Our task is to find the biaxial strain in the (010) plane for which the band gap of HfTiO4 (Pmn2_1) comes to 3.74 eV, allowing a deviation of 0.01 eV. The calculations are done with LDA in SIESTA 5.4.2. Before these calculations, the structures had been relaxed with another method, PBEsol. The calculations can only be run at the following settings: -3.6, -2.4, -1.2 and 0 %.

A first run at −2.4 % returns 3.71 eV. This is too low, and a single run does not tell us which way to go. So we make a second run, at 0 %, which gives 3.35 eV. The change went in the wrong direction, so the next run is at −3.6 %, on the opposite side, giving 3.74 eV. The value is within the tolerance, which completes the search after three runs.